### Finding the strain along [0001] under uniaxial stress that gives ReMoTe2S2 (P3m1) a chosen volume per atom

At which strain along [0001] under uniaxial stress does the volume per atom of ReMoTe2S2 (P3m1) come to 20.28 Å³, within 0.02 Å³? Calculations with PBE+D3(BJ) in the unnamed code answer this. Runs are available only at the following settings: -1.6, -0.8, 0, +0.8 and +1.6 %.

The search starts at 0 %, which gives 20.02 Å³. So far the result is too low. It is known that stretching a crystal usually gives it more volume, which points the search toward +1.6 %. That run gives 20.27 Å³. This is close enough to 20.28 Å³, so no further runs are needed.